**WMoN2 (Imm2): finding the biaxial strain in the (001) plane that gives the wanted Fermi velocity**

For WMoN2 (Imm2), which biaxial strain in the (001) plane gives a Fermi velocity of 5.341 ×10⁵ m/s? A result within 0.020 ×10⁵ m/s counts. We find out with PBE in SIESTA. Keep the available settings in mind. They are 0, +1.2, +2.4 and +3.6 %, and nothing in between.

The first try is at 0 %, and it gives 5.807 ×10⁵ m/s. Since the first setting was at the end of the list and gave a value that is too high, the remaining settings all lie on one side. We take +2.4 %. The result is 5.506 ×10⁵ m/s.

Using a straight line through the last two runs, we expect the target near +3.7 %. The closest setting is +3.6 %, and it gives 5.347 ×10⁵ m/s. That is within the tolerance, so the search stops here.